Which of the crystals of space group Amm2 has the desired volume per atom

This section searches 11 crystals of space group Amm2 for one with a volume per atom of 25.541 Å³, to within 0.600 Å³. Candidates are calculated one at a time with PET-OMAD-S in UPET 0.3.1. The following table gives the mean atomic mass of each candidate, which is known beforehand.

```
candidate	mean atomic mass (u)
MgZn2CdO4	41.4
Sc2Al3InN6	30.8
InAgSn	113.8
ZrTi2NbSi8	42.0
Al4As3P	45.5
Al3GaSb3P	68.4
HfTaSi4	78.6
AlGa3Sb4	90.4
Al4AsN3	28.1
Al2InBSb2As2	71.6
BaSrTi2O6	41.7
```

The choice was guided by a trend seen in earlier results for crystals of space group Amm2, namely that a higher mean atomic mass mostly comes with a larger volume per atom.

As a starting point, MgZn2CdO4 is calculated, giving a volume per atom of 13.417 Å³.

The value falls short of the target, and the search therefore moves to a higher mean atomic mass. For AlGa3Sb4, with a mean atomic mass of 90.4 u, the result is 28.672 Å³.

A straight line through the last two results puts the target at a mean atomic mass of about 80.3 u. Of the remaining candidates, HfTaSi4 comes nearest, with 78.6 u, and it gives 15.214 Å³.

Within the three runs that were made, no crystal reached the target. The remaining window for the mean atomic mass, bounded by 78.6 u below and 90.4 u above, follows from the results and from the rule that directed the search, and none of the untried candidates lies inside it. The nearest value obtained was that of AlGa3Sb4, 28.672 Å³.